# Search over share of As replaced by P for the band gap of GaAs (zinc blende)

The aim is the share of As replaced by P at which GaAs (zinc blende) has a band gap of 0.45 eV, within 0.06 eV. Runs with PBE+D3(BJ) in SIESTA are used to find it. Runs are available only at 0, 25, 50, 75 and 100 %.

The first run, at 50 %, gives 1.08 eV. The value is above the target. To find the direction, a second run is made at 75 %, giving 1.34 eV. Because the last change moved away from the target, the next run goes to 25 % and yields 0.75 eV. The direction was correct, the step too short. A run at 0 % gives 0.42 eV. The value is close enough to the target, so no further run is needed. The search took four runs. Interpolation between the results gives about 2.3 % for exactly 0.45 eV.

All runs are listed below in the order in which they were carried out.

| share replaced (%) | band gap (eV) |
|---|---|
| 50 | 1.08 |
| 75 | 1.34 |
| 25 | 0.75 |
| 0 | 0.42 |